### Search over biaxial strain in the (11-20) plane for a target volume per atom of ZnSiN2 (P3m1)

At which biaxial strain in the (11-20) plane does the volume per atom of ZnSiN2 (P3m1) reach 10.750 Å³, within 0.020 Å³? Calculations with PET-MAD-S 1.6 in UPET answer this. Runs are possible only at 0, +1, +2 and +3 %.

A first calculation at 0 % yields 10.435 Å³.

So far the value is too low. It is known that stretching a crystal usually gives it more volume. This points to +1 % as the next setting. The result is 10.585 Å³.

The linear estimate from the last two runs is about +2.1 %. The next run uses the nearest available setting, +2 %, and gives 10.741 Å³.

This meets the target of 10.750 Å³. The search took three runs.